Worked problem: a target maximum zone-centre phonon frequency without LO shift among crystals that contain oxygen

From 9 crystals that contain oxygen, find one with a maximum zone-centre phonon frequency without LO shift of 1283 cm⁻¹, to within 20 cm⁻¹. Candidates are calculated singly with PET-MAD-S 1.6+D3(BJ) in UPET 0.3.1.

The mean nearest-neighbour distance of each candidate is known from earlier calculations:

```
candidate         structure  mean nearest-neighbour distance (Å)
Ba2TaBiO6             Fm-3m                               2.2245
ZnO             zinc blende                               1.9645
LuYV2O8               I-4m2                               1.7974
AgNO2                  Imm2                               1.5031
ScInO3                  R32                               2.0911
BaSnO3     cubic perovskite                               2.2297
BaO                  P4/nmm                               2.5850
ZnO                wurtzite                               1.9627
AgPO3                 Fd-3m                               1.8477
```

Earlier results for crystals that contain oxygen show that those with a larger mean nearest-neighbour distance mostly have a lower maximum zone-centre phonon frequency without LO shift. This guides the choice of the next candidate. The search begins with LuYV2O8, which gives 896 cm⁻¹. To bring the value up, AgNO2 is taken next, since its mean nearest-neighbour distance is smaller (1.5031 Å). The result is 1292 cm⁻¹. Here the crystal meets the target of 1283 cm⁻¹, and no further candidates need checking.